**Matching a prescribed minimum direct gap within a set of crystals of two elements**

Among 9 crystals of two elements, we search for one with a minimum direct gap of 1.278 eV within 0.100 eV. Candidates are computed one by one using revTPSS in VASP. Geometry relaxation had been carried out with r2SCAN before these calculations. For every candidate, mean atomic mass is known in advance:

```
candidate    structure  mean atomic mass (u)
Y2Se3             R-3c                 82.95
InCl3             R-3c                 55.29
InF3              R-3c                 42.95
Sc2O3             Ia-3                 27.58
MgTe2             Pa-3                 93.17
InP        zinc blende                 72.90
InBr3             R-3c                 88.63
TiO2          P4_2/nmc                 26.62
V2O5              Pmmn                 25.98
```

Earlier results for crystals of two elements indicate that those with a higher mean atomic mass mostly have a smaller minimum direct gap, which is used to guide the search. The first candidate, InCl3, gives a minimum direct gap of 2.350 eV. Next is Y2Se3, whose mean atomic mass of 82.95 u is higher. Its result is 2.318 eV. Since the value is too high, MgTe2 is tried next, having a higher mean atomic mass of 93.17 u. It yields 1.260 eV. With this, the crystal sought is found after three runs.